At which pressure does the maximum zone-centre phonon frequency without LO shift of Si (Ia-3) reach 466.1 cm⁻¹, within 2.0 cm⁻¹? To answer this I ran calculations with PBE in GPAW 26.7.0. The calculations can only be carried out at 0, 1.5, 3 and 4.5 GPa, so the answer is limited to these settings.

A first run at 0 GPa gave a value of 437.0 cm⁻¹.

3 GPa was tried next, because the first run, made at the end of the range of settings, gave a value that was too low and left candidates on one side only. It gave 467.1 cm⁻¹.

As this is within the tolerance, no further runs were needed. The search took two runs in total.

An interpolation between the runs puts the setting for exactly 466.1 cm⁻¹ at about 2.90 GPa.